**NiCuSb2 (P-3m1): the share of Ni replaced by Al that gives a chosen distance to the site's neighbours**

At which share of Ni replaced by Al does the distance to the site's neighbours of NiCuSb2 (P-3m1) reach 2.5864 Å, within 0.0060 Å? Calculations with PBEsol in VASP 6.6.1 answer this. Calculations can be done at 0, 11.11, 16.67 and 25 % and at no other setting.

Starting at 25 %, the result is 2.7127 Å. A value that is too high at the outermost setting leaves a single direction open. The search therefore continues with 11.11 % and obtains 2.7003 Å. The last step went the right way but not far enough, so the next run is at 0 %, further on. It gives 2.5846 Å. This agrees with 2.5864 Å to within the tolerance, and the search is complete.